The longitudinal speed of sound of crystals of two elements: a screening study

This search looks among 9 crystals of two elements for a longitudinal speed of sound of 6.35 km/s within 0.08 km/s. Candidates are taken one by one, and each is calculated with MACE-MPA-0 in MACE.

Earlier calculations provide the mean nearest-neighbour distance of all candidates, listed here.

```
candidate   structure  mean nearest-neighbour distance (Å)
LaAl6          P4/nbm                                 2.70
Nb2W3            Fmmm                                 2.77
HfMn        CsCl type                                 2.75
TaMo             Cmmm                                 2.75
ThC         rock salt                                 2.67
Co4Ni            C2/m                                 2.48
YBi         rock salt                                 3.17
Ge7Sn              Cm                                 2.50
LaIn3      Cu3Au type                                 3.39
```

The choice is guided by earlier results for crystals of two elements, in which a larger mean nearest-neighbour distance mostly goes with a lower longitudinal speed of sound.

Starting with YBi, we obtain 3.46 km/s. This is too low, so we move to a crystal with a smaller mean nearest-neighbour distance: Co4Ni, with 2.48 Å. It gives 6.34 km/s. With this result inside the tolerance, the search stops here, after two runs.